Target: a formation energy of -3.270 eV/atom, within 0.100 eV/atom, among 13 crystals that contain lutetium. Each candidate is calculated in turn using r2SCAN in the unnamed plane-wave code.

Earlier calculations give the following volume per atom for each candidate.

```
candidate       structure  volume per atom (Å³)
LuAlGa2O6              R3                  10.1
Lu3ScAl2Ga2O12         R3                  10.5
LuGaO3             P6_3cm                  11.8
LuYAl2O6             Imm2                  10.0
Lu2Sc6CN            Fm-3m                  20.2
LuScNb2O8           I-4m2                  13.5
LuSc7Te               P-6                  24.9
LuYAl2O6             Pmma                  10.0
LuTaO4               C2/c                  11.8
LuNbGe2O8           I-4m2                  11.7
LuYTa2O8               C2                  12.0
LuAl2GaO6          P4/mmm                   9.6
Lu2GaP3             P-6m2                  20.1
```

For crystals that contain lutetium, earlier data link a larger volume per atom to a higher formation energy in most cases, and this steers the selection.

Candidate one is LuSc7Te: -0.322 eV/atom.

Too high, so the search moves to a smaller volume per atom and takes LuScNb2O8, with 13.5 Å³. The result is -3.232 eV/atom.

At -3.232 eV/atom, LuScNb2O8 reaches the target of -3.270 eV/atom after two runs.